To find the pressure at which TaNbN2 (P-6m2) attains a lattice parameter c of 5.58 Å, within 0.01 Å, we performed a series of PET-MAD-S 1.6 calculations with UPET. Since runs are possible only at 0, 3, 6 and 12 GPa, the answer is restricted to these values.

At 3 GPa, the initial run gives 5.56 Å. It is known that pressure usually shortens the lattice parameters. As the current result was too low, this pointed to 0 GPa as the next setting, and the run there gave 5.58 Å. This is close enough to the target of 5.58 Å to fall within the tolerance, which ended the search.